The question is which of 13 point defects in crystals that contain vanadium has a change in volume per atom of -0.532 %, to within 0.100 %. The change in volume per atom is calculated for one candidate at a time with CP2K at the PBE level.

From earlier work, the distance to the site's neighbours is available for each of the candidates, and is collected in the following table.

| candidate | crystal structure | defect | mean distance to neighbours (Å) |
|---|---|---|---|
| VMoC | Cm | 12.5% Nb, +1% biaxial strain in the (11-20) plane | 2.1330 |
| NbVO5 | Pnma | Mo-doped, cell of 28 atoms | 1.7785 |
| NbV2WSi8 | Pmmm | Ti-doped, cell of 24 atoms | 2.6363 |
| VAl | P4/mmm | 25% Ga | 2.7230 |
| VC | rock salt | 25% Ti | 2.1020 |
| TaVN2 | P-6 | 16.7% Nb | 2.1678 |
| TaVO4 | Cmmm | 25% Cl | 2.5059 |
| V3Si | Pm-3n | 25% Zn | 2.6927 |
| VBi2AsO8 | I-4 | Pb-doped, cell of 24 atoms | 2.5135 |
| TiVRuC | P-3m1 | 12.5% Ir | 2.8076 |
| Ti2V2Si7Ge | C2 | 14.3% Cu | 2.6318 |
| V3Ge | Pm-3n | 25% As | 2.6514 |
| VN | NiAs type | 25% O | 2.1246 |

Which candidate to try is decided with reference to point defects in crystals that contain vanadium, for which earlier work shows that a larger distance to the site's neighbours is mostly accompanied by a smaller change in volume per atom.

1. First in line is Ti2V2Si7Ge with 14.3% Cu, with a calculated change in volume per atom of 1.026 %.
2. The next candidate, VAl with 25% Ga, has a larger distance to the site's neighbours, namely 2.7230 Å, since the last result was too high. Its value is -0.474 %.

The target of -0.532 % is matched to within the tolerance, and the search among the crystals stops here.